Finding the pressure that gives NiSi (Pnma) a target lattice parameter b

This workflow looks for the pressure that brings the lattice parameter b of NiSi (Pnma) to 3.3389 Å, with a tolerance of 0.0008 Å. The calculations use PBEsol in VASP. Calculations are possible at 0, 1.5, 3, 4.5 and 6 GPa. Settings in between these values are not covered.

A first run is made at 0 GPa. It gives 3.3500 Å. So far the value is too high. It is known that pressure usually shortens the lattice parameters, and this points to 3 GPa as the next setting. The run there returns 3.3439 Å. A straight line through the last two runs reaches the target at about 5.5 GPa. The nearest available setting is 6 GPa, which gives 3.3370 Å. A linear estimate from the last two results places the target near 5.2 GPa. The next run is therefore at 4.5 GPa, the closest setting available, and it gives 3.3411 Å. At this point the search stops with no match. The results for 4.5 GPa and 6 GPa enclose the target of 3.3389 Å, but both lie outside the tolerance, and no setting exists between them. The closest result belongs to 6 GPa, which gives 3.3370 Å. A straight line through the two results meets the target at about 5.3 GPa.

The runs discussed so far appear below, listed in the order in which they were made.

| pressure (GPa) | b (Å) |
|---|---|
| 0 | 3.3500 |
| 3 | 3.3439 |
| 6 | 3.3370 |
| 4.5 | 3.3411 |